### Finding the right share of S replaced by Te for a chosen transverse speed of sound in Li2S (antifluorite)

The task is to find the share of S replaced by Te at which Li2S (antifluorite) has a transverse speed of sound of 2.08 km/s, within 0.10 km/s, using PET-OMAD-S calculations in UPET 0.3.1. Here the choice is restricted: a run can be set up at 0, 25, 75 and 100 %, but nowhere else.

The search opens at 0 %, with a result of 4.30 km/s. With the first run at a limit of the range and its value too high, the remaining candidates all lie on one side. Trying 75 % next gives 2.45 km/s.

Drawing a straight line through the last two results points to roughly 90 %. The closest setting on offer, 100 %, yields 2.09 km/s. This run at 100 % gives 2.09 km/s, close enough to 2.08 km/s. The search took three runs.